The question is which biaxial strain in the (001) plane gives Sr3ZrTi2O9 (P4/mmm) a density of 4.98 g/cm³, within a tolerance of 0.01 g/cm³. Each step is a calculation with PBE, carried out in Quantum ESPRESSO 7.5. Because runs can only be performed at 0, +0.8, +1.6 and +2.4 %, the question comes down to choosing among these settings.

The search begins at 0 %, where the result is 5.04 g/cm³. So far the result is too high. Physics offers a guide here: stretching a crystal usually lowers its density. Following that hint, the next run uses +1.6 % and yields 4.92 g/cm³.

A linear estimate from the last two runs points to roughly +0.80 %, so the next run uses the nearest available setting, +0.8 %, and yields 4.98 g/cm³. The result sits close enough to the target to count as a hit, and the search finishes after three runs.